In this example we had 10 crystals of space group P-6m2 and wanted to find one with a formation energy of -0.603 eV/atom, within 0.030 eV/atom. We calculated the formation energy with PBEsol in VASP, one candidate at a time.

The following table shows the mean nearest-neighbour distance for each candidate, taken from earlier calculations.

```
candidate,mean nearest-neighbour distance (Å)
CoCu2Ag,2.5221
Ti2P4Te,2.3865
MnZnS2,2.3632
Ga6CoCu,2.5036
Al3Cu3Ir2,2.4406
NbAlMoC,2.2946
Mg2MoAs2F,2.2196
Sc2CoGeN4,1.9800
InNi2Ag,2.5557
MnZnSe2,2.4949
```

Among crystals of space group P-6m2, a larger mean nearest-neighbour distance had mostly gone together with a higher formation energy in earlier results. This pattern helped us decide which candidate to try.

The first candidate was Ti2P4Te, and its formation energy came out as 0.056 eV/atom.

This was too high, so next we chose a crystal with a smaller mean nearest-neighbour distance: Sc2CoGeN4, whose mean nearest-neighbour distance is 1.9800 Å. It gave -0.606 eV/atom.

This was the crystal we had been looking for, so the search stopped here.